We have 9 crystals that contain indium and want one with a formation energy of -0.7253 eV/atom, give or take 0.0400 eV/atom. The formation energy is obtained from PBEsol calculations in the unnamed code, for one candidate after another.

We already have the mean atomic mass for all candidates. These values are listed here.

```
candidate       structure  mean atomic mass (u)
Sc3Ga2InN6           P3m1                    39
In2SbP               R-3m                    96
AlGa4InAs6             R3                    73
Al2Ga3InAs2N4          P1                    49
Sr3TaIn3Si2O14       P321                    46
In3Ru            P4_2/mnm                   111
AlIn3S6                R3                    56
In2Co2Au             P3m1                   109
GaIn3S4              Cmmm                    68
```

Earlier results for crystals that contain indium show that those with a higher mean atomic mass mostly have a higher formation energy. This guides the choice of the next candidate.

We calculate AlGa4InAs6 first and obtain -0.2973 eV/atom.

The result lies above the target. We therefore move to AlIn3S6, with a lower mean atomic mass of 56 u, and obtain -0.7086 eV/atom.

This is the crystal we were looking for, and the search ends here.